This search addresses the biaxial strain in its plane at which ZnCdCl4 (single layer) attains a minimum direct gap of 3.95 eV (tolerance 0.01 eV), using Quantum ESPRESSO 7.5 at the PBE level. Only the settings 0, +1, +2 and +3 % were accessible to the calculations.

The search is started at 0 %, where 4.01 eV is obtained. The value from the first run at an extreme setting was found to be too high, which left settings on one side only. +1 % was taken next and gave 3.97 eV. The last step went in the right direction but not far enough, so +2 % is tried next, giving 3.92 eV. No setting meets the tolerance. The neighbouring settings +1 % and +2 % give results either side of the target of 3.95 eV, but neither lies close enough. The nearer is +1 %, with 3.97 eV, and a straight line between the two results reaches 3.95 eV at about +1.4 %.